This search covers 13 crystals that contain cadmium. The goal is an effective electron mass of 0.15 mₑ, within 0.01 mₑ. Candidates are calculated one at a time with LDA in GPAW. The crystal structures were relaxed beforehand with PBEsol.

For each candidate, the minimum direct gap is already known from previous calculations. The table collects them.

| candidate | minimum direct gap (eV) |
|---|---|
| Mg7CdTe2S6 (P3m1) | 0.6 |
| ZnBeCd2Se4 (Pmm2) | 1.0 |
| Zn3CdF8 (C2/m) | 2.9 |
| Na2CdSe2 (Ibam) | 1.1 |
| AlCd2AgTe4 (I-42m) | 0.7 |
| Zn3Cd3SeS5 (P3m1) | 1.0 |
| Zn3CdTe4 (P-43m) | 0.9 |
| AlCd2CuTe4 (I-42m) | 0.7 |
| Zn3CdS4 (P-43m) | 1.6 |
| SrCdS2O8 (Amm2) | 3.2 |
| Be3CdTe4 (Cm) | 1.7 |
| Be3Cd3SeS5 (P3m1) | 1.5 |
| Zn3CdSe4 (P-43m) | 0.8 |

Among crystals that contain cadmium, a larger minimum direct gap mostly goes with a larger effective electron mass. This is known from earlier results. It guides the choice of candidates.

The first calculation is for AlCd2CuTe4. It gives 0.07 mₑ.

The result is below the target. The next candidate should have a larger minimum direct gap. We take Na2CdSe2, whose minimum direct gap is 1.1 eV. It gives 0.16 mₑ.

The tolerance is met. We have found the crystal we were looking for.